The pressure at which the volume per atom of TaNb4CN4 (Amm2) reaches 10.92 Å³, within 0.02 Å³, is sought by calculations with PET-OMat-S in UPET. Calculations are available for 0, 4, 8 and 12 GPa only.

Starting at 12 GPa, a value of 10.80 Å³ is obtained. It is known that pressure lowers the volume per atom. As the current value is too low, 4 GPa is run next and gives 11.06 Å³. Linear estimation from the last two results gives about 8.3 GPa. At 8 GPa, the nearest setting available, 10.93 Å³ is obtained. This result lies within the tolerance, so no further runs are made.

All runs described above are listed below in the order in which they were made.

| pressure (GPa) | volume per atom (Å³) |
|---|---|
| 12 | 10.80 |
| 4 | 11.06 |
| 8 | 10.93 |